The question is which of 10 films that contain lutetium reaches a surface energy of 0.92 J/m², with a tolerance of 0.03 J/m². LDA calculations in VASP 6.6.1 test one candidate at a time. Earlier calculations supply the mean nearest-neighbour distance for all candidates, which are listed here.

```
candidate        crystal structure    film  mean nearest-neighbour distance (Å)
LuYN2(110)                  P4/mmm   7.1 Å                               2.2981
LuPtBi(110)           half-Heusler   4.6 Å                               2.6690
LuScAlN3(010)                 Imm2   6.8 Å                               2.1321
LaLuN2(110)                 P4/mmm  12.4 Å                               2.3615
LuNi2B2C(100)               I4/mmm   3.4 Å                               1.7789
LuCoTeSe(11-20)               P3m1   5.6 Å                               2.4431
LaLuO3(100)                   Pnma  11.8 Å                               2.1669
LuScO3(11-20)                 P3m1   3.4 Å                               1.9800
LuMg3(111)              Cu3Au type   5.2 Å                               3.0376
LuIn3(111)              Cu3Au type   7.7 Å                               3.1043
```

For films that contain lutetium, earlier results show that the surface energy is mostly lower when the mean nearest-neighbour distance is larger, so the next candidate is chosen with that in mind.

First up is LuCoTeSe(11-20), with a result of 1.06 J/m². That is too high, so a crystal with a larger mean nearest-neighbour distance comes next: LuPtBi(110), with 2.6690 Å. It gives 1.23 J/m². Against expectation, the value for LuPtBi(110) moves off target. Other factors besides mean nearest-neighbour distance play a part, and the search goes on. Since the value is too high, LuMg3(111) follows, with its larger mean nearest-neighbour distance of 3.0376 Å. The result is 0.92 J/m². It is therefore the crystal that was sought, and no further candidates need checking.